The aim is to identify, among 11 crystals that contain tantalum, one whose density equals 9.03 g/cm³ within 0.10 g/cm³. Each candidate is calculated separately in SevenNet using SevenNet-0.

The mean atomic mass of each candidate is already known and is listed below.

| candidate | structure | mean atomic mass (u) |
|---|---|---|
| TaNb3C2N2 | C2/m | 64.0 |
| TaCuN2 | R-3m | 68.1 |
| Ta3Al3C5 | P6_3/mmc | 62.2 |
| TaNb | Cmmm | 136.9 |
| TaNbCo4 | Pmma | 84.9 |
| TaNbCN | P3m1 | 75.0 |
| Li2TaNb3In2N8 | C222 | 51.0 |
| Zr2TaWSi4 | Pm | 82.4 |
| LiTaO3 | C2/m | 47.2 |
| LaTa3O9 | C2/m | 63.5 |
| Hf2TaNi2Si3 | Cm | 92.4 |

The search is guided by earlier results for crystals that contain tantalum: in these, a higher mean atomic mass is mostly accompanied by a higher density. The search begins with Li2TaNb3In2N8, for which the calculated density is 7.69 g/cm³. This lies below the target. With its higher mean atomic mass of 68.1 u, TaCuN2 is calculated next and gives 10.47 g/cm³. A linear estimate from the two most recent results places the target near a mean atomic mass of 59.2 u. The closest remaining candidate is Ta3Al3C5 (62.2 u), which yields 9.00 g/cm³. This is close enough to the target of 9.03 g/cm³, and the search concludes with this crystal after three runs.